Searching among crystals that contain chlorine for a crystal with a chosen mean nearest-neighbour distance

Calculations at the LAK level in VASP are used here to find, one by one, which of 9 crystals that contain chlorine has a mean nearest-neighbour distance of 2.609 Å, within 0.010 Å.

Each candidate comes with a known mean atomic mass, listed here.

```
candidate           structure  mean atomic mass (u)
KCuCl3       cubic perovskite                 41.80
Cs2NaCl3                P-3m1                 65.86
Li2BrCl                P4/mmm                 32.31
Cs2AgBiCl6              Fm-3m                 79.54
Li4BrCl3                Pm-3m                 26.75
Cs2Cd2Br5Cl            I4/mmm                 92.56
KHgCl3       cubic perovskite                 69.21
Li4ClF3                 Pm-3m                 15.03
KCaCl3       cubic perovskite                 37.11
```

For crystals that contain chlorine, earlier results indicate that mean nearest-neighbour distance is mostly larger where mean atomic mass is higher. The search uses this to pick candidates.

For the first candidate, KCuCl3, the mean nearest-neighbour distance comes out at 2.622 Å.

Since the result is too high, KCaCl3 is chosen next for its lower mean atomic mass of 37.11 u, and it gives 2.895 Å.

The result for KCaCl3 moved away from the target, against the rule of thumb, so mean atomic mass is not all that counts. The search goes on. Since the result is too high, Li4ClF3 is chosen next for its lower mean atomic mass of 15.03 u, and it gives 2.187 Å.

Joining the last two results by a straight line gives a mean atomic mass of about 28.19 u. Li4BrCl3, with 26.75 u, is nearest among those left and yields 2.609 Å.

Here the result is within the tolerance around the target 2.609 Å, so this is the crystal sought.